### Selecting one of the single layers by its effective hole mass

Among 11 single layers, we look for an effective hole mass of 1.08 mₑ. A deviation of up to 0.02 mₑ is accepted. Candidates are calculated one by one with PBEsol, using VASP.

Here is the band gap for each candidate, taken from earlier calculations.

| candidate | band gap (eV) |
|---|---|
| Mo4Te3Se4S | 1.36 |
| Ga3As3H2 | 0.73 |
| W2MoTe4Se2 | 1.29 |
| PbBi2Te4 | 0.98 |
| Mo4TeSe4S3 | 1.51 |
| CrSBr | 0.43 |
| Ga3P3H2 | 1.33 |
| SnIBr | 2.11 |
| Sn3TeSe5 | 0.48 |
| GaSbSe2S | 0.61 |
| B6Se2C3S | 0.85 |

In single layers, band gap and effective hole mass mostly rise together: a larger band gap goes with a larger effective hole mass. Earlier results show this, and we use it here.

1. We start with Sn3TeSe5. The result is 0.37 mₑ.
2. Too low. We move to a larger band gap and pick Mo4TeSe4S3, whose band gap is 1.51 eV. This gives 0.67 mₑ.
3. The result is below the target. Next: a crystal with a larger band gap, namely SnIBr (2.11 eV). Result: 1.07 mₑ.

So SnIBr is the answer. Its value of 1.07 mₑ meets the target of 1.08 mₑ.